We look for the share of Mg replaced by Cd that brings the volume per atom of KMgF3 (cubic perovskite) to 15.20 Å³ within 0.20 Å³, using PBEsol in GPAW. Runs are possible at 0, 33.3, 66.7 and 100 %, and at no other setting.

The first run, at 0 %, gives 12.72 Å³. We start at the end of the available settings, and the value comes out too low. The remaining settings all lie on one side, so we take 66.7 % next and find 15.28 Å³. We accept this result, since it falls within the tolerance around the target 15.20 Å³. The search ends after two runs.